Selection among crystals of three elements of a crystal with a prescribed band gap

Among 11 crystals of three elements, a crystal is sought whose band gap is 0.67 eV, to within 0.10 eV. For this purpose the band gap is calculated candidate by candidate with LDA using SIESTA. The crystal structures had been relaxed beforehand with r2SCAN. Values of the mean atomic mass, known beforehand for every candidate, are collected in the following table.

| candidate | structure | mean atomic mass (u) |
|---|---|---|
| Ca2Ir2O5 | Pbam | 61 |
| Ge2PN3 | P2_1 | 36 |
| WMoN2 | Pmm2 | 77 |
| Zr5Se3S | Cm | 81 |
| Si5Ge6Sn3 | R3m | 67 |
| TaVO5 | Pmm2 | 45 |
| Zn2HgTe3 | P3m1 | 119 |
| Sr2RuO4 | I4/mmm | 49 |
| ZrHfO4 | Pc | 56 |
| Al3As2N | Cmc2_1 | 41 |
| Mg7ZnO8 | P2/m | 23 |

The choice is guided by a trend seen in earlier results for crystals of three elements: among them, a higher mean atomic mass mostly goes with a smaller band gap. A value of 0.00 eV results for Sr2RuO4, the first candidate. The value is too low. The next candidate is therefore Ge2PN3, whose mean atomic mass is lower, at 36 u, and for which 0.71 eV is obtained. The result lies within the tolerance of the target, so this is the crystal that was looked for, and the search is concluded after two runs.